The aim is to find, among 14 crystals that contain oxygen, one with a transverse speed of sound of 3.57 km/s, within 0.10 km/s. Candidates are calculated one by one with LDA in SIESTA.

Below is the volume per atom for each candidate, as found in earlier calculations.

| candidate | structure | volume per atom (Å³) |
|---|---|---|
| Ba2GaSbO6 | P4/mmm | 13.0 |
| PbO | rock salt | 17.1 |
| WO3 | P6/mmm | 14.8 |
| AlInO3 | R3m | 10.7 |
| Ba2TaPO6 | P4/mmm | 13.1 |
| Ba2TiSnO6 | Fm-3m | 13.1 |
| SnSO | Imma | 18.2 |
| Sr2TiIrO6 | P4/mmm | 11.7 |
| BaSiO3 | cubic perovskite | 10.6 |
| ZrO2 | P2_1/c | 11.4 |
| Mg3ZnO4 | Pm-3m | 9.2 |
| CO | rock salt | 7.4 |
| Li2TaNbO6 | R3 | 10.2 |
| Ba2ZrTaO6 | Fm-3m | 13.8 |

In earlier results for crystals that contain oxygen, volume per atom and transverse speed of sound mostly move in opposite directions. A candidate with a larger volume per atom is therefore expected to have a lower transverse speed of sound.

For Ba2GaSbO6, the first candidate, the transverse speed of sound comes out as 3.89 km/s. Too high. Next comes Ba2ZrTaO6, with a larger volume per atom of 13.8 Å³. Result: 3.64 km/s. This crystal meets the target of 3.57 km/s, and the search ends after two runs.